The density of LiSbS2 (P2_1/m) as a function of share of S replaced by Se

Target: a density of 3.99 g/cm³ for LiSbS2 (P2_1/m), within 0.05 g/cm³. Setting: share of S replaced by Se. Method: PET-OMat-S in UPET. Calculations are available only at 0, 25, 50 and 75 %.

We start at 50 %. This gives 4.28 g/cm³. The value lies above the target. A second run, at 25 %, gives 3.97 g/cm³ and shows the direction. The target is reached within the tolerance. In total, two runs were made.